# Lattice parameter b of SrTiO3 (Amm2) as a function of pressure

The pressure at which the lattice parameter b of SrTiO3 (Amm2) reaches 5.4592 Å, within 0.0030 Å, is sought by calculations with PET-MAD-S 1.6+D3(BJ) in UPET 0.3.1. Calculations can be carried out at 0, 1.5, 3, 4.5 and 6 GPa and at no other settings.

A first run is made at 0 GPa and gives 5.5057 Å. The value obtained so far is too high. Since pressure usually shortens the lattice parameters, 3 GPa was run next, and 5.4754 Å was obtained. A straight line through the last two runs reaches the target at about 4.6 GPa. The nearest available setting, 4.5 GPa, gives 5.4613 Å. The result is close enough to 5.4592 Å, so the search is ended. In total, three runs were made.